We want to find the biaxial strain in the (001) plane at which ScAl2 (cubic Laves) has a volume per atom of 19.3 Å³, give or take 0.1 Å³. To find it, we run r2SCAN in the unnamed code. The set of possible runs is limited to 0, +1.5, +3 and +4.5 %.

We start at +1.5 % and get 18.4 Å³.

The value so far is too low. We know that stretching a crystal usually gives it more volume, so the next setting should lie on the side that corrects this. That points to +4.5 %, which gives 19.3 Å³.

This result is within the tolerance, which ends the search.